Using VASP with r2SCAN, we determined which biaxial strain in the (001) plane brings the volume per atom of Ta5NbN3 (Cm) to 13.52 Å³, allowing a deviation of 0.02 Å³. Runs are available at -1, 0, +1 and +2 % and at no other settings.

We began at 0 %, which yields 13.35 Å³. The value obtained so far is too low. Since stretching a crystal usually gives it more volume, the next run was made at +2 %, which gives 13.67 Å³. A linear estimate based on the last two points places the target near +1.1 %. We therefore ran at +1 %, the closest setting available, and obtained 13.51 Å³. This meets the target within the tolerance, and the search is therefore complete.